Setting the in-plane stress of Al2SbAs (R3m) by adjustment of biaxial strain in the (0001) plane

This memo describes a search for the biaxial strain in the (0001) plane at which Al2SbAs (R3m) has an in-plane stress of -1.020 GPa, with a tolerance of 0.200 GPa. The calculations use MACE-MPA-0 in MACE. Only the following settings can be evaluated: -1.5, -0.75, +0.75 and +1.5 %.

At +1.5 %, the initial run gives 1.657 GPa. At this stage the result is too high. It is known that more stretching needs more tensile stress. The search therefore moves to +0.75 %, where the value is 0.854 GPa.

From a straight line through the previous two points, the target should be reached at roughly -1.00 %. The next run, at -0.75 %, gives -0.899 GPa. The result agrees with the target of -1.020 GPa within the tolerance, so no further runs are needed.